**Setting the volume per atom of Ta5MoC6 (C2/m) by adjustment of pressure**

Calculations with PET-OMat-S in UPET 0.3.1 are used to find the pressure that brings the volume per atom of Ta5MoC6 (C2/m) to 10.947 Å³ within 0.030 Å³. Only the following settings can be evaluated: 0, 5, 10 and 20 GPa.

The first run, at 0 GPa, gives 11.097 Å³. The value so far is too high. Since pressure lowers the volume per atom, the next run uses 10 GPa, which gives 10.786 Å³. A linear estimate from the last two runs places the target near 4.8 GPa. The run is therefore made at 5 GPa, the closest available setting, and gives 10.935 Å³. The result agrees with the target of 10.947 Å³ within the tolerance, so no further runs are needed.

The runs described above are listed below in the order in which they were made.

| pressure (GPa) | volume per atom (Å³) |
|---|---|
| 0 | 11.097 |
| 10 | 10.786 |
| 5 | 10.935 |